Among 12 crystals of four elements, we search for one whose minimum direct gap is 3.8 eV within 0.2 eV. The candidates are calculated one by one with PBE0@PBE, using GPAW. Structural relaxation was done beforehand with r2SCAN+rVV10. The mean atomic mass is known beforehand for all candidates and is given in the following table.

| candidate | structure | mean atomic mass (u) |
|---|---|---|
| Ba2TaBiO6 | Pmm2 | 76.06 |
| Ge2Sn2Te3Se | Pm | 105.56 |
| MgHfGe2O5 | P3m1 | 47.56 |
| NbPb2BiO6 | Pmm2 | 81.23 |
| GeSnPb2F8 | P4mm | 63.14 |
| MgZrGe2O5 | P3m1 | 37.86 |
| TaSn2BiO6 | Pmm2 | 72.33 |
| Ca2GeSnF8 | P4mm | 35.29 |
| Ca2TaBiO6 | Pmm2 | 56.61 |
| LaNbPb2O6 | Pmm2 | 74.22 |
| Ge4TeSe2S | Pm | 76.02 |
| GeBi2Sb2Te7 | P3m1 | 135.61 |

In crystals of four elements, as earlier results show, the minimum direct gap mostly decreases as the mean atomic mass becomes higher. This served as our guide in the search.

We start with Ge2Sn2Te3Se, which gives 1.5 eV. To bring the value up, we take Ca2TaBiO6, which has a lower mean atomic mass (56.61 u). This gives 3.9 eV. Since this crystal meets the target, we stop here.